There are 9 crystals that contain zinc to choose from, and the one wanted has a minimum direct gap of 1.59 eV, to within 0.10 eV. Its minimum direct gap is found by calculations with r2SCAN in GPAW, done for one candidate after another. The table below lists the known mean atomic mass for each of the candidates.

| candidate | structure | mean atomic mass (u) |
|---|---|---|
| Li2ZnSnS4 | Pc | 40.8 |
| ZnHgSe2 | P3m1 | 106.0 |
| Mg5ZnO6 | C2/m | 23.6 |
| SrCa3Zn2N4 | Amm2 | 39.5 |
| ZnAu2O4 | I4_1/a | 74.8 |
| ZnHgTeSe | Pmm2 | 118.1 |
| ZnHgTeSe | P3m1 | 118.1 |
| ZnAlGaSe4 | I-4 | 68.3 |
| ZnCuAgGeS4 | I-4 | 54.7 |

Among crystals that contain zinc, the minimum direct gap has mostly been found to decrease as the mean atomic mass becomes higher in earlier results, so this helped decide which candidate to try next.

ZnHgTeSe (Pmm2) is calculated first, with a result of 0.27 eV.

This is too low, so the next candidate has a lower mean atomic mass: ZnAu2O4, with 74.8 u. It gives 1.65 eV.

This result is close enough to the target of 1.59 eV, so the search ends with this crystal after two runs.